**Target lattice parameter c for HfTi5Si6 (Pmmm): a search over pressure**

This workflow looks for the pressure that brings the lattice parameter c of HfTi5Si6 (Pmmm) to 11.37 Å, allowing a deviation of 0.01 Å, and answers the question with PET-MAD-S 1.6 calculations in UPET 0.3.1. Runs are possible only at the following settings: 0, 5, 10 and 20 GPa.

Starting at 10 GPa, the workflow obtains 11.29 Å. The value obtained so far is too low. Because pressure usually shortens the lattice parameters, the search moves to 0 GPa, which gives 11.37 Å. This meets the target within the allowed tolerance, and the search ends with two runs in total.